ZnGeO3 (R3c): which biaxial strain in the (0001) plane gives a mean nearest-neighbour distance of 1.919 Å, to within 0.002 Å? Calculations with PBEsol in VASP 6.6.1 should answer this. Only -2, -1, 0, +1 and +2 % can be run, and nothing else is available.

The first calculation, at 0 %, comes out at 1.900 Å. +1 % next, because the value is too low and stretching a crystal usually moves its atoms apart. Result: 1.910 Å. From a linear estimate the target lies at about +1.9 %. The run at +2 %, as near as is available, gives 1.920 Å. That meets the target of 1.919 Å within tolerance. No further runs needed.